It is to be determined at which biaxial strain in the (001) plane a volume per atom of 30.14 Å³ ± 0.07 Å³ is obtained for BaCdSb2 (I4/mmm). PBEsol calculations are run in VASP 6.6.1 for this. Runs may be carried out at -4.5, -3, -1.5 and 0 %, and at no other settings.

First, −4.5 % is tried. This gives 29.21 Å³. It is known that stretching a crystal usually gives it more volume. With the current value too low, the search was therefore moved to −3 %, which gave 29.70 Å³.

The last two runs are joined by a straight line, which meets the target at about −1.7 %. The nearest setting, −1.5 %, gives 30.19 Å³. With 30.19 Å³ at −1.5 %, the target is reached. The search took three runs.